# Biaxial strain in the (100) plane as a control on the band gap of BaCa2Ti3O9 (Cmmm)

The task is to find the biaxial strain in the (100) plane at which the band gap of BaCa2Ti3O9 (Cmmm) reaches 1.801 eV, within 0.004 eV, using PBE calculations in SIESTA. All calculations start from structures previously relaxed with PBEsol. The available settings were limited to 0, +0.5, +1 and +1.5 %.

At 0 %, the first run yields 1.811 eV.
Starting at the edge of the range produced a result that was too high. The search therefore continues on the one remaining side with +1 %, for which the calculation gives 1.763 eV.
Next comes +0.5 %, lying between 0 % and +1 %, whose results enclose the target. It gives 1.800 eV.
Here the target of 1.801 eV is met within the tolerance, after three runs in total.